The question is which pressure brings the minimum direct gap of AlInAs2 (R3m) to 1.043 eV within 0.030 eV. It is answered by runs with WC in FLEUR. The crystal structures used here were relaxed beforehand with PBEsol. Results can be obtained at 0, 2, 4 and 8 GPa only.

The first run is at 4 GPa and gives 0.790 eV. The result is too low, and one run cannot show the direction. So the next run is at 0 GPa, which gives 0.480 eV. A straight line through the last two runs reaches the target near 7.3 GPa. The nearest available setting is 8 GPa, which gives 1.042 eV. This lies within the tolerance. The search ends after three runs.